### Screening of crystals that contain tungsten for a target elastic constant C11

The target is an elastic constant C11 of 498 GPa, with a tolerance of 5 GPa, and the candidates are 10 crystals that contain tungsten. Their elastic constant C11 is calculated individually with rev-vdW-DF2 in VASP 6.6.1. Earlier calculations provide the formation energy for all candidates. These values are collected below.

```
candidate	structure	formation energy (eV/atom)
CrWSe4	P-6m2	-0.51
WMoSe4	P-6m2	-0.62
NbWTe4	P-6m2	-0.24
WMoO4	P-6m2	-2.07
WTe2	P6_3/mmc	-0.05
NbWSe2S2	P3m1	-0.88
WSnSe4	P-6m2	-0.21
TaWTe4	P-6m2	-0.16
WMo3S8	P-6m2	-1.02
WTeS	P6_3mc	-0.45
```

Among crystals that contain tungsten, a higher formation energy has mostly gone with a lower elastic constant C11 in earlier results, and the choice is made accordingly.

The first candidate is NbWTe4, whose elastic constant C11 comes out as 108 GPa. Since the value is too low, the search moves to a lower formation energy and takes WMoO4 (-2.07 eV/atom), which yields 501 GPa. This crystal is therefore the one sought, and the search ends.